## Adjustment of thickness of a film with (001) faces to set the net spin moment per atom of Fe (bcc)

The thickness of a film with (001) faces at which Fe (bcc) has a net spin moment per atom of 2.667 μB (tolerance 0.020 μB) is determined from a series of PBE calculations with VASP 6.6.1. Calculations are available only at 4.2, 8.5, 12.7 and 17 Å.

The search begins at 4.2 Å with a result of 2.817 μB.
The value from the first run, taken at the outermost setting, was too high. This left one side of the range open, and 8.5 Å was tried next, with the result 2.668 μB.
This meets the target within the tolerance. No further runs were made.